Search over pressure for a chosen volume per atom of BaHfTi2O6 (R32)

The question is which pressure brings the volume per atom of BaHfTi2O6 (R32) to 11.753 Å³, within 0.030 Å³. Each run uses PBEsol in VASP. Runs can be made at 0, 3, 6 and 9 GPa and at no other settings.

At 0 GPa, the result is 11.961 Å³. It is known that pressure lowers the volume per atom. With the current value too high, the next setting is 3 GPa, giving 11.738 Å³. That is close enough to 11.753 Å³, within tolerance, so no further run is made.